I go through 15 crystals of space group P4/mmm one by one, calculating the density with r2SCAN in VASP 6.6.1, until one is within 0.40 g/cm³ of 4.06 g/cm³.

The candidates with their known mean atomic mass:

| candidate | mean atomic mass (u) |
|---|---|
| AlSb | 74 |
| InPt5P | 160 |
| CuPbTe2 | 131 |
| CrSeO6 | 28 |
| SrAgO2 | 57 |
| Ta3Co2Cu | 121 |
| ZrSiCN | 36 |
| Al3Mo | 44 |
| LiCdH2 | 30 |
| Pt2SeS | 125 |
| AlSnAsSe | 75 |
| PdRu | 104 |
| KNaTa2O6 | 52 |
| CeGa6Pd | 83 |
| TiPbSO2 | 64 |

Earlier results for crystals of space group P4/mmm show that those with a higher mean atomic mass mostly have a higher density. I use this to choose the next candidate.

For AlSb, the first candidate, the density is 4.84 g/cm³. The result is too high. Next is TiPbSO2, with a mean atomic mass of 64 u, which is lower. It gives 6.91 g/cm³. Against the rule of thumb, TiPbSO2 takes me further from the target. The mean atomic mass alone does not decide it, and I go on. Since the value is too high, I pick ZrSiCN, whose mean atomic mass is lower at 36 u. Result: 5.37 g/cm³. Above target, so I go to CrSeO6, with a lower mean atomic mass of 28 u, and get 4.10 g/cm³. This is the crystal sought. Search finished after four runs.